Which of these 11 crystals of space group Cmmm has a minimum direct gap of 3.45 eV, within 0.07 eV? We find out by calculating one candidate after another with PBE in the unnamed code.

For every candidate, the formation energy is available from earlier calculations. They are listed below.

| candidate | formation energy (eV/atom) |
|---|---|
| Sc2TaNbO8 | -3.08 |
| Hf2Sn3O10 | -2.33 |
| BaSrZr2O6 | -3.27 |
| Zr2Sn3O10 | -2.30 |
| Ba4Zr5SnO15 | -3.09 |
| Ti2Sn3O10 | -2.15 |
| SrCaZr2O6 | -3.24 |
| YAl3N4 | -1.08 |
| ZrSiO4 | -2.80 |
| Si3PbO8 | -1.96 |
| BaCaZr2O6 | -3.22 |

In earlier results for crystals of space group Cmmm, formation energy and minimum direct gap mostly move in opposite directions: a higher formation energy, a smaller minimum direct gap. That tells us where to look.

First candidate: SrCaZr2O6. Its minimum direct gap comes out at 3.36 eV.

Below target. Next is BaSrZr2O6, with a lower formation energy of -3.27 eV/atom. Result: 3.40 eV.

That fits, so the search stops with this crystal after two runs.